Selecting one of the crystals of two elements by minimum optical phonon frequency

Among 9 crystals of two elements, one is sought whose minimum optical phonon frequency equals 204 cm⁻¹ to within 6 cm⁻¹. Calculations with PBEsol in the unnamed plane-wave code are made for a single candidate at a time. The volume per atom of each candidate is known from earlier calculations and is listed below.

| candidate | structure | volume per atom (Å³) |
|---|---|---|
| ZrHf3 | Pmm2 | 21.82 |
| Ta3Ir | Pm-3n | 16.72 |
| AgAu4 | R-3m | 16.93 |
| AlN | R3m | 10.48 |
| Fe3Co | P4/mmm | 11.02 |
| InHg | R-3m | 24.51 |
| TiSi2 | Cmcm | 13.91 |
| In2Ni | P4/mmm | 19.15 |
| LuH2 | fluorite | 10.16 |

In earlier work on crystals of two elements, those with a larger volume per atom were mostly found to have a lower minimum optical phonon frequency. Candidates are picked with this in mind. First to be calculated is ZrHf3, with a minimum optical phonon frequency of 66 cm⁻¹. The value falls short of the target, so the next candidate should have a smaller volume per atom. AgAu4, at 16.93 Å³, gives 33 cm⁻¹. AgAu4 does not follow the expected trend: its result is further from the target. The volume per atom alone is therefore not a reliable guide, and the search carries on. With the value below the target, a candidate with a smaller volume per atom is needed, and TiSi2 (13.91 Å³) gives 197 cm⁻¹. Since the result is below the target, Fe3Co is chosen next for its smaller volume per atom of 11.02 Å³. Its result is 207 cm⁻¹. That matches the target of 204 cm⁻¹ to within tolerance, so this crystal is the one sought, found after four runs.